I searched for the isotropic strain that gave TiC (rock salt) a shortest interatomic distance of 2.10 Å within 0.01 Å, calculating each setting with PBE in the unnamed plane-wave code. I was limited to runs at -3, -2, -1.5, -1, -0.5, 0, +0.5, +1, +1.5 and +2 %, so no intermediate settings were tried.

My first run was at −1 %. It gave 2.14 Å. The result so far was too high, and stretching the lattice lengthens the bonds. That pointed to −2 % as the next setting, which gave 2.12 Å.

A straight line through the last two runs reached the target at about −3.00 %. The nearest available setting was −3 %, which gave 2.10 Å. With that run inside the tolerance, the search was complete after three runs.

For reference, these were all the runs, in the order they were done:

```
strain (%)  shortest distance (Å)
−1                           2.14
−2                           2.12
−3                           2.10
```